## Finding a wanted density among crystals that contain titanium

The task is to find, among 8 crystals that contain titanium, a crystal with a density of 5.48 g/cm³, within 0.10 g/cm³. Each candidate is calculated in turn with PET-MAD-S 1.6 in UPET. Here are the candidates together with their known mean atomic mass.

```
candidate,mean atomic mass (u)
Ti8Al4CN3 (P-3m1),34.1
BaTiO3 (R3m),46.6
TiAl6Mo (Cmmm),38.2
TiCo2Mo2Si3 (Cmcm),55.2
TiNbSiC (P4/mmm),45.2
HfTiO4 (I-4m2),48.4
ZrHfTi2O8 (P2),41.1
HfTi3As3C (R3m),69.9
```

We let earlier results for crystals that contain titanium guide the choice. In those, the ones with a higher mean atomic mass mostly have a higher density. First up is Ti8Al4CN3. Its density is 4.24 g/cm³. That is too low, so the next candidate should have a higher mean atomic mass: BaTiO3, with 46.6 u. It gives 5.94 g/cm³. From a straight line through the last two points, the target should sit at a mean atomic mass of about 43.2 u. TiNbSiC, at 45.2 u, is the closest one left and gives 5.52 g/cm³. TiNbSiC meets the target with 5.52 g/cm³, after three runs.